Task: among 9 crystals of the CsCl type, find one with a Young's modulus of 54 GPa ± 9 GPa. Candidates are calculated one by one with PBE in Quantum ESPRESSO.

Earlier calculations give the mean nearest-neighbour distance of all candidates. They are collected in the following table.

```json
[
  {"candidate": "AlRh", "mean nearest-neighbour distance (Å)": 2.5997},
  {"candidate": "AlRu", "mean nearest-neighbour distance (Å)": 2.6009},
  {"candidate": "FeRh", "mean nearest-neighbour distance (Å)": 2.6053},
  {"candidate": "YHg", "mean nearest-neighbour distance (Å)": 3.2274},
  {"candidate": "TiRu", "mean nearest-neighbour distance (Å)": 2.6678},
  {"candidate": "HfRu", "mean nearest-neighbour distance (Å)": 2.8130},
  {"candidate": "TlCl", "mean nearest-neighbour distance (Å)": 3.3720},
  {"candidate": "FeCo", "mean nearest-neighbour distance (Å)": 2.4642},
  {"candidate": "ZrRu", "mean nearest-neighbour distance (Å)": 2.8339}
]
```

Among crystals of the CsCl type, earlier results indicate that a larger mean nearest-neighbour distance mostly goes with a lower Young's modulus. The choice of candidates was guided by this. The first candidate is AlRh. Its Young's modulus comes out as 236 GPa. Above target, hence a candidate with a larger mean nearest-neighbour distance: YHg (mean nearest-neighbour distance 3.2274 Å) gives 72 GPa. From a straight line through the latest two points, a mean nearest-neighbour distance of about 3.2963 Å is expected. TlCl (3.3720 Å) is calculated next: 22 GPa. The search was concluded with no match found. A mean nearest-neighbour distance between 3.2274 Å and 3.3720 Å is expected for the wanted crystal, based on the results obtained and the rule followed, and the untried candidates were checked against that range without success. Nearest result: YHg, 72 GPa.